Which of 13 crystals that contain indium reaches a volume per atom of 30.002 Å³, within 0.600 Å³? PBEsol calculations in VASP test one candidate at a time. Each candidate's mean atomic mass is known beforehand and listed below.

```json
[
  {"candidate": "InB3P4", "structure": "I-42m", "mean atomic mass (u)": 33.9},
  {"candidate": "YSc3AlInN6", "structure": "Pmm2", "mean atomic mass (u)": 37.5},
  {"candidate": "Ga2In5As6N", "structure": "R3m", "mean atomic mass (u)": 84.1},
  {"candidate": "Ga3In5Te8", "structure": "C2", "mean atomic mass (u)": 112.8},
  {"candidate": "InCl", "structure": "Cmcm", "mean atomic mass (u)": 75.1},
  {"candidate": "Al2GaInNi4", "structure": "Pmmm", "mean atomic mass (u)": 59.2},
  {"candidate": "Sc2In2As3N", "structure": "I4/mmm", "mean atomic mass (u)": 69.8},
  {"candidate": "ScAlIn2N4", "structure": "C2/m", "mean atomic mass (u)": 44.7},
  {"candidate": "GaIn2As2P", "structure": "P3m1", "mean atomic mass (u)": 80.0},
  {"candidate": "Zn3In3As2PTe3", "structure": "Cm", "mean atomic mass (u)": 92.0},
  {"candidate": "Al2In2As3P", "structure": "Fmm2", "mean atomic mass (u)": 67.4},
  {"candidate": "Mg5In", "structure": "P-62m", "mean atomic mass (u)": 39.4},
  {"candidate": "Al3In3As4P2", "structure": "Cm", "mean atomic mass (u)": 65.6}
]
```

The choice is guided by earlier results for crystals that contain indium: a higher mean atomic mass has mostly come with a larger volume per atom.

Ga2In5As6N comes first. Its volume per atom is 24.699 Å³. The result is too low. Next comes Ga3In5Te8, whose mean atomic mass is higher (112.8 u). It gives 29.597 Å³. This crystal is the one the search was looking for.